Calculations with PBE in VASP 6.6.1 were performed for one candidate at a time, to identify which of 10 crystals that contain lead has a formation energy of -1.048 eV/atom within 0.080 eV/atom. The mean nearest-neighbour distance of each candidate, taken from earlier calculations, is listed below.

| candidate | mean nearest-neighbour distance (Å) |
|---|---|
| Pb4Te3S (Pm-3m) | 3.223 |
| Hf2Si3PbN8 (Pm) | 1.843 |
| GeSn2Pb2 (R3m) | 2.818 |
| Pb4As (I4/mmm) | 3.259 |
| InPb (I-4m2) | 3.184 |
| TaGe2Pb2C (P3m1) | 2.517 |
| Ca2ZrPbO6 (Fm-3m) | 2.245 |
| ZnPb2Cl6 (I4/mmm) | 2.681 |
| Hg3Pb5Se4S4 (R3m) | 2.773 |
| Sr2SnPbO6 (Fm-3m) | 2.247 |

Among crystals that contain lead, a larger mean nearest-neighbour distance has mostly gone with a higher formation energy in earlier results, and the selection was made accordingly.

The first candidate is Pb4As, with a formation energy of 0.041 eV/atom.

Too high. Moving to a smaller mean nearest-neighbour distance, the next candidate is ZnPb2Cl6 (2.681 Å), which yields -1.015 eV/atom.

This crystal is the one sought, and the search ends after two runs.